Calculations with r2SCAN in Quantum ESPRESSO 7.5 are used to track down the biaxial strain in the (001) plane at which the minimum direct gap of KF (rock salt) comes to 7.025 eV, allowing a margin of 0.020 eV. The geometry of each crystal came from an earlier relaxation with PBEsol, a method other than the one used for the values here. Runs are available at -1.5, 0, +1.5 and +3 % and at no other settings.

The first run, at 0 %, gives 6.911 eV. Since the value is too low and the direction is not yet known, a second run is made at -1.5 %. It yields 7.026 eV. The result sits close enough to the target to count as a hit, and the search finishes after two runs. Between the runs, the value would hit exactly 7.025 eV at about -1.49 %.